Among 8 sheets that contain gallium, we seek one with an ionisation energy of 5.4 eV ± 0.1 eV, computing candidates in turn with PBE+D3(BJ) using Quantum ESPRESSO.

From earlier calculations, the candidates have the following band gaps:

| candidate | form | band gap (eV) |
|---|---|---|
| GaTe | single layer | 1.517 |
| GaInSeS | turned 180°, Se over a hollow | 1.105 |
| LiGaCl4 | single layer | 3.315 |
| GaCuBr4 | single layer | 0.441 |
| GaGeTe | 2 layers | 0.532 |
| GaTeCl | single layer | 2.301 |
| GaSe | turned 180°, Se over Se | 1.649 |
| GaInSe2 | 4 layers | 0.740 |

Earlier results for sheets that contain gallium show that a larger band gap mostly goes with a higher ionisation energy, which guides the choice.

First, GaGeTe is calculated: 4.7 eV.

This is too low, so a crystal with a larger band gap follows: GaInSeS (1.105 eV), giving 5.8 eV.

From a straight line through the last two points, the target lies at a band gap near 0.897 eV. We calculate GaInSe2 (0.740 eV) and obtain 5.5 eV.

This is the crystal sought, found after three runs.